At which share of Zn replaced by Mg the density of Zn6Al3GaO12 (Cm) reaches 3.6 g/cm³, within 0.1 g/cm³, is determined below by a series of PBE calculations in the unnamed code. The available runs are restricted to the settings 0, 16.7, 50, 83.3 and 100 %.

The first run, at 0 %, gives 5.0 g/cm³. Because the initial run was made at the extreme setting and its value was too high, the search could continue in one direction only. At 50 % the value is 4.2 g/cm³. A straight line through the last two runs reaches the target at about 88 %. The nearest available setting is 83.3 %, which gives 3.6 g/cm³. The value is within the tolerance of the target, so the search stops here, after three runs in total.